Task: among 12 crystals of space group R3m that contain copper, find one with an elastic constant C11 of 281.76 GPa ± 5.00 GPa. Each candidate is calculated separately with EAM in LAMMPS. The candidates and their volumes per atom, as obtained in earlier calculations:

| candidate | volume per atom (Å³) |
|---|---|
| Co2NiCu | 11.239 |
| Al3Cu3Ag | 14.876 |
| CoCuPt2 | 13.230 |
| Al2Cu4Pt | 13.443 |
| Al2Cu2Ag | 15.005 |
| Co2Cu2Pt | 12.089 |
| Al2CuAg2 | 15.964 |
| FeNi2Cu | 11.335 |
| Co2Ni3Cu2 | 11.227 |
| AlCu2Pt | 12.817 |
| Cu4Ag3Pt | 14.305 |
| AlCu2Ag | 14.613 |

Among crystals of space group R3m that contain copper, a larger volume per atom has mostly gone with a lower elastic constant C11 in earlier results, and the search uses this. AlCu2Pt comes first and gives 208.08 GPa. Too low, so next comes a crystal with a smaller volume per atom: Co2Ni3Cu2, at 11.227 Å³. It gives 279.09 GPa. This crystal matches the target value 281.76 GPa, so the search stops after two runs.